# Exercise: tuning the band gap of BN (P6_3/mmc) through the strain along [11-20] under uniaxial stress

The band gap of BN (P6_3/mmc) depends on the strain along [11-20] under uniaxial stress. We look for the strain along [11-20] under uniaxial stress at which it equals 4.06 eV, within 0.01 eV. All runs use r2SCAN+rVV10 in VASP. The crystal structures were relaxed beforehand with rev-vdW-DF2. Runs are possible only at the settings 0, +1, +2 and +3 %.

We begin at 0 %. The result is 4.09 eV.

The first setting lies at the end of the range. Its value is too high. So the search continues on the one side that is left, with +1 %. This gives 4.06 eV. At +1 % we obtain 4.06 eV. This lies within the tolerance, so the answer is +1 %. The search used two runs.